This search aims to find which of 12 crystals of space group F-43m that contain tin reaches an elastic constant C12 of 74.51 GPa, to within 6.00 GPa. The calculations use PET-OMat-S in UPET, one crystal after another. Previous calculations supply the starting point here, namely the mean nearest-neighbour distance of each candidate:

```
candidate  mean nearest-neighbour distance (Å)
CuAgPtSn                                2.7942
CsRbSnBr6                               2.9409
CsRbSnCl6                               2.7596
NiCuPdSn                                2.6764
MnAlNiSn                                2.7326
CsRbSnI6                                3.2036
MnGaNiSn                                2.7594
LiScAuSn                                2.9044
CoNiCuSn                                2.5909
MnAlPtSn                                2.8315
Fe2CoSn                                 2.5855
HfNi4Sn                                 2.5753
```

In earlier calculations on crystals of space group F-43m that contain tin, a larger mean nearest-neighbour distance has mostly been accompanied by a lower elastic constant C12, which gives the search a sensible direction. First in line is MnAlNiSn, with a calculated elastic constant C12 of 105.33 GPa. The value lies above the target. A larger mean nearest-neighbour distance is needed, and MnAlPtSn, with 2.8315 Å, gives 108.14 GPa. With MnAlPtSn, the value went the wrong way, which shows that the mean nearest-neighbour distance is not the only thing that matters. Even so, the search carries on. Since the value is above the target, the search moves to a crystal with a larger mean nearest-neighbour distance, namely CsRbSnBr6 (2.9409 Å), which gives 5.80 GPa. A straight line through the last two results puts the target at a mean nearest-neighbour distance of about 2.8674 Å. Of the crystals left, LiScAuSn comes closest with 2.9044 Å, and it gives 77.67 GPa. This is within the tolerance of the target value, so this crystal is the answer.